Task: find the biaxial strain in the (111) plane at which LiCl (rock salt) has a maximum zone-centre phonon frequency without LO shift of 186.79 cm⁻¹ ± 1.00 cm⁻¹, using PBEsol in Quantum ESPRESSO. You can run the calculation at 0, +1, +2 and +3 %, but at no other setting.

We start at 0 % and obtain 206.46 cm⁻¹. The first run used an end setting of the range and its result was too high, so only settings on one side remain. The next is +2 %, which gives 187.42 cm⁻¹. The result is close enough to 186.79 cm⁻¹, and the search ends here.